# Picking a crystal by its surface energy from films that contain tin

We search 14 films that contain tin for one with a surface energy of 0.38 J/m², allowing 0.06 J/m² either way. Each candidate is calculated on its own, with PBEsol in GPAW.

Before we start, it helps to look at the mean nearest-neighbour distance of each candidate. These values come from earlier calculations:

\begin{tabular}{lrrr}
\hline
candidate & crystal structure & film & mean nearest-neighbour distance (Å) \\
\hline
GeSnTe2(110) & P4/mmm & 9.2 Å & 2.93 \\
InCuAgSn(11-20) & P3m1 & 4.3 Å & 2.60 \\
GeSnO4(010) & P2\_1/c & 7.4 Å & 1.88 \\
LiMgSn(110) & half-Heusler & 4.5 Å & 2.84 \\
InAuPdSn(11-20) & P3m1 & 6.3 Å & 2.69 \\
CuSn4(110) & Ccce & 5.5 Å & 2.66 \\
Cs2SnBr6(111) & Fm-3m & 18.7 Å & 2.88 \\
Fe3Sn(110) & Fm-3m & 4.2 Å & 2.47 \\
SnSe(110) & rock salt & 18.9 Å & 2.86 \\
SnF2(001) & P2\_12\_12\_1 & 16.5 Å & 2.08 \\
Li5Sn2(0001) & R-3m & 13.2 Å & 2.80 \\
SnPbSeS(11-20) & R3m & 10.5 Å & 2.68 \\
SnTe(001) & rock salt & 9.4 Å & 3.04 \\
CuAuSn2(010) & Pnnm & 14.6 Å & 2.66 \\
\hline
\end{tabular}

We can use a trend seen in earlier results for films that contain tin. Those with a larger mean nearest-neighbour distance mostly have a lower surface energy, which tells us where to look.

The first candidate is GeSnTe2(110), which gives 0.28 J/m².

Too low. So we look for a smaller mean nearest-neighbour distance and choose SnSe(110), at 2.86 Å. Its result is 0.43 J/m².

This crystal meets the target of 0.38 J/m², so no more candidates need to be checked. In total the search took two runs.